Consider 12 crystals that contain zirconium. Using PBEsol in VASP 6.6.1, we calculate the formation energy candidate by candidate until one reaches −0.45 eV/atom within 0.10 eV/atom.

From earlier calculations we have the mean nearest-neighbour distance for each candidate. These values are shown below.

| candidate | structure | mean nearest-neighbour distance (Å) |
|---|---|---|
| Zr2Hf2PC3 | R-3m | 2.332 |
| ZrTiN | Pmn2_1 | 2.131 |
| Zr3Hf2Ti3N8 | P2/m | 2.170 |
| ZrTi2N3 | Cmmm | 2.131 |
| Zr2Nb3C2N3 | R3m | 2.224 |
| ZrHfW2O8 | C222 | 2.004 |
| Sr4ZrHf3O12 | P4/m | 2.170 |
| Zr2Ti3N5 | Immm | 2.139 |
| ZrZnCu2S4 | I-42m | 2.304 |
| ZrHf3O8 | P1 | 2.057 |
| ZrAgSi2 | P4/nmm | 2.688 |
| ZrFe2PbO6 | R3 | 2.010 |

Among crystals that contain zirconium, earlier results show that a larger mean nearest-neighbour distance mostly goes with a higher formation energy. This trend helps us decide which candidate to try next. First we calculate Zr2Ti3N5 and obtain a formation energy of −1.91 eV/atom. We are below the target and therefore move to a larger mean nearest-neighbour distance. For Zr2Hf2PC3, at 2.332 Å, we find −1.07 eV/atom. Since the result is too low, we choose ZrAgSi2, whose mean nearest-neighbour distance of 2.688 Å is larger. The calculation gives −0.46 eV/atom. This crystal is therefore the one we were looking for.